### Search among crystals that contain platinum for a given degree of spin polarisation near the Fermi level

The task is to find which of 10 crystals that contain platinum has a degree of spin polarisation near the Fermi level of 55.49 %, within 2.00 %. The degree of spin polarisation near the Fermi level is calculated for one candidate at a time with revTPSS in VASP. Structural relaxation was carried out separately, with r2SCAN, before the present calculations. The following table gives the known mean atomic mass of each candidate.

| candidate | structure | mean atomic mass (u) |
|---|---|---|
| CoPtH6 | R-3 | 32.5 |
| MnPtAs | P4_2/mmc | 108.3 |
| MnFe2NiPt2 | P4/mmm | 102.6 |
| MnPtGe | P4_2/mmc | 107.5 |
| MnFe2PdPt2 | P4/mmm | 110.5 |
| Fe3Ni3Pt2 | P-4m2 | 91.7 |
| Fe3Pd3Pt2 | P-4m2 | 109.6 |
| MnFe2CoPt2 | P4/mmm | 102.6 |
| MnPtSn | P4_2/mmc | 122.9 |
| MnPtSb | P4_2/mmc | 123.9 |

Earlier results for crystals that contain platinum show that those with a higher mean atomic mass mostly have a lower degree of spin polarisation near the Fermi level. This trend guides the choice of candidates here.

The search began with MnPtGe. Its degree of spin polarisation near the Fermi level came out as 5.98 %. The result falls short of the target. The next candidate is therefore Fe3Ni3Pt2, whose mean atomic mass is lower at 91.7 u. Its result was 62.66 %. The value lies above the target. The next calculation was for MnFe2NiPt2, which has a higher mean atomic mass (102.6 u), and the result was 54.74 %. The result matches the target of 55.49 %, so this is the crystal that was looked for. The search took three runs.